Which of the films that contain gold reaches the wanted work function?

Which of 15 films that contain gold has a work function of 4.11 eV, within 0.04 eV? We calculate the work function one candidate at a time with PBE in VASP 6.6.1.

Earlier calculations give the mean nearest-neighbour distance for each candidate, as the table lists.

| candidate | crystal structure | film | mean nearest-neighbour distance (Å) |
|---|---|---|---|
| InAu2Sn2Bi(110) | – | 9 Å, Bi at the surface | 2.91 |
| InCuAu(001) | Cmcm | 6.8 Å | 2.74 |
| CoAuSi2(100) | Pmn2_1 | 7.0 Å | 2.29 |
| Ni2AuPt(110) | – | 8 Å, Au at the surface | 2.58 |
| YAu(110) | CsCl type | 5.1 Å | 2.93 |
| CoAuSi4(11-20) | R-3m | 7.8 Å | 2.32 |
| VAu4(110) | I4/m | 4.6 Å | 2.75 |
| Ag3Au(11-20) | R-3m | 5.9 Å | 2.82 |
| ZnAuGe2(100) | Pmn2_1 | 8.0 Å | 2.58 |
| AuBi2(111) | fluorite | 4.1 Å | 3.01 |
| Mn2NiAu(110) | P4/mmm | 6.3 Å | 2.56 |
| Ni2AuSn(110) | Heusler | 6.6 Å | 2.64 |
| AgAu(11-20) | WC type | 4.4 Å | 2.85 |
| InAu2SnSb2(11-20) | R3m | 4.8 Å | 2.79 |
| InAuSn(11-20) | P3m1 | 5.6 Å | 2.81 |

Earlier results for films that contain gold show that those with a larger mean nearest-neighbour distance mostly have a smaller work function, and this guides the choice.

First we calculate VAu4(110) and obtain 4.90 eV. The result is too high, so we move to a crystal with a larger mean nearest-neighbour distance: YAu(110), with 2.93 Å. It gives 3.30 eV. The linear estimate through the last two points is a mean nearest-neighbour distance of 2.84 Å. The nearest candidate still open is AgAu(11-20), with 2.85 Å. The result is 4.85 eV. A linear estimate from the last two results suggests a mean nearest-neighbour distance of roughly 2.89 Å. The closest remaining candidate is InAu2Sn2Bi(110), with 2.91 Å, whose calculation yielded 4.11 eV. The result identifies this crystal as the one sought, which completes the search.